### Selecting among crystals of space group P3m1 that contain nitrogen by volume per atom

Here the aim is to find, among 15 crystals of space group P3m1 that contain nitrogen, one with a volume per atom of 12.261 Å³, within 0.400 Å³. The calculations use PBE+D3(BJ) in VASP 6.6.1 and cover one candidate at a time.

For each candidate, the known mean atomic mass is listed below.

```
candidate   mean atomic mass (u)
AlB2AsN4                   22.44
SiGeN2                     32.18
TaNb3Br4N4                 69.61
Ga3B3AsN5                  32.21
Ga2B2PN3                   29.26
AuBiNF                    109.74
ZnIn6GeN8                  58.69
Al2As3P4N3                 37.05
Al2B4SbN5                  24.08
ZnSiN2                     30.37
MgGeN2                     31.24
AlGa2N3                    34.74
AlSbPN                     48.43
InPN2                      43.45
SnNCl                      56.06
```

Among crystals of space group P3m1 that contain nitrogen, the mean atomic mass and the volume per atom mostly rise together. So a higher mean atomic mass points to a larger volume per atom. This guides the next choice.

The search begins with AuBiNF, which gives 18.700 Å³.

The value is too high. So the search moves to a lower mean atomic mass. The next candidate is TaNb3Br4N4 (69.61 u), which gives 17.157 Å³.

This is too high. So the next candidate should have a lower mean atomic mass. It is AlSbPN, with a mean atomic mass of 48.43 u. It gives 18.642 Å³.

The result for AlSbPN moved away from the target. This goes against the rule of thumb. So the mean atomic mass is not all that counts. The search goes on. To bring the result down, a crystal with a lower mean atomic mass is chosen, namely AlB2AsN4 at 22.44 u, and it yields 9.806 Å³.

A linear estimate from the last two results places the target near a mean atomic mass of 29.66 u. The closest remaining candidate is Ga2B2PN3 (29.26 u). It gives 11.630 Å³.

By a linear estimate, the target needs a mean atomic mass of about 31.62 u. Among the remaining crystals, MgGeN2 is closest (31.24 u). It gives 11.992 Å³.

MgGeN2 gives 11.992 Å³, which meets the target.